For 9 crystals that contain hafnium, the task is to find one whose elastic constant C11 equals 172.23 GPa within 8.00 GPa, by calculating the elastic constant C11 of single candidates in CP2K 2026.2 with PBEsol.

The table below lists the formation energy of the candidates, as determined in earlier calculations.

```
candidate,structure,formation energy (eV/atom)
HfNiSi,half-Heusler,-0.88
HfPbO3,cubic perovskite,-2.66
HfTaC2,P4/mmm,-0.95
LiHf2,I4/mmm,0.19
Hf2P2S,P-3m1,-0.94
KLaHf2O6,P4/mmm,-3.42
HfAl,P4/mmm,-0.36
HfZn2Ga,P4/mmm,-0.41
Hf2SN2,P6_3/mmc,-2.00
```

The choice of candidates is guided by earlier results for crystals that contain hafnium, in which a higher formation energy mostly goes with a lower elastic constant C11.

The search begins with HfNiSi, giving 298.13 GPa. Since the value was above the target, LiHf2 was tried next, with a higher formation energy of 0.19 eV/atom. The result was 147.86 GPa. A linear estimate from the last two points places the target near a formation energy of 0.02 eV/atom. The closest remaining candidate is HfAl, at -0.36 eV/atom, which yielded 191.16 GPa. The range from -0.36 eV/atom to 0.19 eV/atom is indicated for the formation energy of the wanted crystal by the results so far and by the rule used to guide the search. No untried candidate is found in that range, so the search is closed without a result. The closest value obtained was that of HfAl, 191.16 GPa.